This entry looks for the strain along [100] under uniaxial stress at which ZrTa3C4 (C2/m) has a density of 12.559 g/cm³, within 0.007 g/cm³. The runs use PET-OMAD-S in UPET. Only -1.6, -0.8, 0, +0.8 and +1.6 % can be used as settings.

The search starts at 0 %. The result there is 12.526 g/cm³. So far the result is too low. Since stretching a crystal usually lowers its density, the search moves to -1.6 %. The value there is 12.598 g/cm³. The next setting comes from a straight line through the last two runs, which gives about -0.73 %. The nearest available choice is -0.8 %. The run there gives 12.562 g/cm³. The result meets the target within the tolerance. No further runs are needed.